We determine, through calculations with PBE in GPAW, the biaxial strain in the (11-20) plane at which the density of SiGe (R-3m) equals 3.84 g/cm³ within 0.01 g/cm³. Because the runs could be performed only at -1.5, -1, -0.5 and 0 %, the search for the wanted value is restricted to these settings.

A first calculation at 0 % gives 3.78 g/cm³. The value so far was too low. Because stretching a crystal usually lowers its density, the next run used −0.5 %, which gave 3.81 g/cm³. Drawing a straight line through the last two results places the target near −1.00 %. The run at −1 %, the nearest possible setting, gives 3.84 g/cm³. This lies within the tolerance, so the search ends here.